We look for the biaxial strain in the (11-20) plane that brings the minimum direct gap of TiO2 (P6_222) to 5.31 eV (tolerance 0.01 eV), calculating with HSE06 in VASP. The crystal structures were relaxed beforehand with PBEsol. Keep in mind that runs are restricted to -4.5, -3, -1.5 and 0 %.

At 0 %, the result is 5.15 eV. Too low on the first run, at the edge of the range. Only one direction is left to search. With −3 %, the result is 5.28 eV.

The direction is right but the step was too short. Going further, to −4.5 %, gives 5.31 eV. That matches 5.31 eV within the tolerance, so no more runs are needed.